Target band gap of PbS (rock salt): search over the biaxial strain in the (001) plane

The aim is to find the biaxial strain in the (001) plane at which the band gap of PbS (rock salt) reaches 0.83 eV within 0.01 eV. Each run uses r2SCAN in VASP. Only the settings 0, +1, +2 and +3 % are available for calculation.

The search starts at 0 %, which gives 0.70 eV.
A value that is too low at the end of the range leaves only one direction open. This was the case for the first run. The next run used +1 %. The calculation gave 0.76 eV.
The last two runs, joined by a straight line, point to about +2.2 %. The closest available setting, +2 %, gives 0.80 eV.
A straight line through the last two runs reaches the target at about +2.7 %. The nearest available setting is +3 %, which gives 0.84 eV.
The deviation from 0.83 eV is within the tolerance. In total, the search took four runs.